Question: which of these 9 crystals of two elements reaches a band gap of 2.348 eV, within 0.100 eV? We answer it with vdW-DF-cx in Quantum ESPRESSO, one candidate per run. Before these calculations, the structures were relaxed with a different method, PBE+D3(BJ).

For every candidate, the mean atomic mass is known in advance. Here it is.

| candidate | structure | mean atomic mass (u) |
|---|---|---|
| TiCl4 | P2/c | 38 |
| MoS2 | P6_3/mmc | 53 |
| SiS2 | Ibam | 31 |
| PtTe2 | CdI2 type | 150 |
| CuI | P4/nmm | 95 |
| BiSe2 | C2/m | 122 |
| InP | P4/nmm | 73 |
| PtS2 | CdI2 type | 86 |
| SiSe2 | Ibam | 62 |

We use a trend from earlier results. In crystals of two elements, a higher mean atomic mass usually comes with a smaller band gap.

1. Candidate 1 is PtTe2. We get a band gap of 0.000 eV.
2. The result is too low, so we go to a lower mean atomic mass. The next candidate is SiSe2 (mean atomic mass 62 u). We get 1.451 eV.
3. The value is below the target. So the next crystal should have a lower mean atomic mass. TiCl4 has 38 u, and it gives 2.414 eV.

This value is close enough to 2.348 eV. We have found our crystal.